### The pressure at which RuO2 (rutile) reaches the target minimum optical phonon frequency

At which pressure does the minimum optical phonon frequency of RuO2 (rutile) reach 155 cm⁻¹, within 1 cm⁻¹? Calculations with WC in SIESTA 5.4.2 are used to find out. Results can be obtained at 0, 3, 6 and 9 GPa, but not at intermediate settings.

At 3 GPa, the starting point, the result is 163 cm⁻¹.

A second point is needed, as the first is too high and says nothing about the trend. At 6 GPa the value is 155 cm⁻¹. This meets the tolerance. The search is complete.